The aim is to identify, among 11 crystals of space group Cm, one whose band gap equals 2.80 eV within 0.08 eV. Each candidate is calculated separately in VASP 6.6.1 using B3LYP. The structural parameters on which these values rest were obtained in an earlier relaxation with r2SCAN.

Each candidate is listed below with its previously known mean atomic mass.

```
candidate     mean atomic mass (u)
Sc2HfGeO7                    41.18
Al2In4As3P3                  69.24
Pb2TeS                      143.51
ScInN2                       46.95
Mg5PbTe2Se4                  74.98
Zn2TeS                       72.60
Mg5PbSe4S2                   59.06
Al5InAs3P3                   47.28
Mg2TeS                       52.07
AlGa2In2AsP4                 59.49
Cd2TeS                       96.12
```

For crystals of space group Cm, previous results show a tendency for the band gap to be smaller where the mean atomic mass is higher. This is used to guide the search.

The initial calculation, for Mg2TeS, returns 3.85 eV. With the value too high, Zn2TeS is chosen next for its higher mean atomic mass of 72.60 u. The calculation returns 2.75 eV. This lies within the tolerance around the target of 2.80 eV, so this crystal is the one sought. The search required two runs.